Finding the biaxial strain in the (001) plane that gives BaCrO2 (P4/mmm) a chosen density

At which biaxial strain in the (001) plane does the density of BaCrO2 (P4/mmm) reach 6.03 g/cm³, within 0.01 g/cm³? Calculations with PBE in VASP answer this. Calculations are available only at the following settings: -3, -2, -1 and 0 %.

A first run at 0 % yields 5.84 g/cm³. The value so far is too low. Since stretching a crystal usually lowers its density, the next setting should lie on the side this indicates, so we try -2 %. It gives 5.97 g/cm³. A linear estimate from the last two runs puts the target at about -2.9 %. The nearest setting we can use is -3 %, and it gives 6.02 g/cm³. With this, the target of 6.03 g/cm³ is met within the tolerance, and the search is complete.